We want the band gap of Cu2HgSiS4 (I-42m) to come to 0.96 eV, give or take 0.02 eV, by changing the share of S replaced by Se. Each run is a calculation with evGW0@r2SCAN in VASP 6.6.1. The crystal structures used here had been relaxed beforehand with r2SCAN. Only the following settings are available for runs: 0, 25, 50 and 75 %.

We begin at 75 % and obtain 0.73 eV. An initial calculation at the limit of the range gave a value below the target. Only settings in one direction are therefore left, and 50 % follows with 0.95 eV. We have reached the target of 0.96 eV within the tolerance, which ends the search.